# How the biaxial strain in the (0001) plane can be chosen to give HfSe2 (CdI2 type) a set band gap

Our aim is to find the biaxial strain in the (0001) plane at which HfSe2 (CdI2 type) has a band gap of 0.698 eV, within 0.010 eV. To this end we carry out a series of r2SCAN+rVV10 calculations in VASP 6.6.1. We should keep in mind that runs are possible only at -1.5, -0.75, 0, +0.75 and +1.5 %.

The search opens with a run at 0 %, which gives 0.808 eV. That lies above the target. With only one run we do not yet know which way to move, so we add a run at +0.75 %, which yields 0.847 eV. By a linear estimate from the last two runs, the target should lie at about -2.12 %. The run at -1.5 %, the nearest setting available, gives 0.578 eV. The straight line through the two most recent runs crosses the target at about -0.50 %. Taking the closest available setting, -0.75 %, we find 0.696 eV. This meets the target of 0.698 eV within the tolerance, which brings the search to an end.